For Si3N4 (P6_3/m), the aim was to find the share of Si replaced by Nb at which the lattice parameter a came to 7.6333 Å, to within 0.0100 Å. This was done by calculations with r2SCANh, using the unnamed code. Calculations could be performed at 0, 4.17, 8.33 and 16.67 %, and at these settings alone.

A first run was made at 4.17 %. It gave 7.6057 Å. The value was too low. Since one run alone did not indicate the direction, a second one followed at 16.67 %, giving 7.8327 Å. With the target between the values at 4.17 % and 16.67 %, the search continued at 8.33 %, in between, where it gave 7.6308 Å. The result was therefore close enough to the target of 7.6333 Å, and no further runs were made. Between the runs, a value of exactly 7.6333 Å was estimated to lie at about 8.43 %.